At which strain along [0001] under uniaxial stress does the longitudinal speed of sound of Al4C3 (R-3m) reach 10.275 km/s, within 0.009 km/s? Calculations with PBEsol in Quantum ESPRESSO answer this. We are restricted to the settings 0, +0.8, +1.6 and +2.4 %, since these are the only ones for which calculations can be run.

The first run, at +1.6 %, gives 10.214 km/s. That lies below the target, but from one point we cannot yet tell the direction. A second run at +2.4 % gives 10.145 km/s.

The last two runs, joined by a straight line, point to roughly +0.89 %. At +0.8 %, the nearest available setting, the result is 10.276 km/s. The result meets the target of 10.275 km/s within the tolerance, which ends the search after three runs.